The task is to find the biaxial strain in the (001) plane at which LaVO3 (Pnma) has a density of 6.26 g/cm³, to within 0.01 g/cm³. Each run uses SevenNet-0 in SevenNet. Runs can only be done at -1, -0.5, 0, +0.5 and +1 %. Nothing in between is available.

We start at 0 % and obtain 6.23 g/cm³.

The value so far is too low. Since stretching a crystal usually lowers its density, the next run moves to -1 %, which gives 6.28 g/cm³.

A straight line through the two latest runs crosses the target at about -0.60 %. The run at -0.5 %, nearest to this, gives 6.26 g/cm³.

The target of 6.26 g/cm³ is met within the tolerance, and the search finishes after three runs.